Li2TaNbS6 (R3): adjusting biaxial strain in the (0001) plane to reach a wanted volume per atom

To see at which biaxial strain in the (0001) plane Li2TaNbS6 (R3) attains a volume per atom of 19.696 Å³, within 0.050 Å³, we run a sequence of calculations with PET-MAD-S 1.6 in UPET. The calculations are limited to a fixed set of settings, namely -2, -1, 0, +1 and +2 %, and no values in between are available.

The first calculation is done at 0 %. It gives 19.147 Å³. The value so far is too low. Since stretching a crystal usually gives it more volume, the next setting should lie on the side this indicates, and so we take +1 %, which gives 19.429 Å³. A linear estimate from the last two runs puts the target at roughly +1.9 %. The nearest setting is +2 %, which gives 19.690 Å³. This is within the tolerance, and the search is complete after three runs.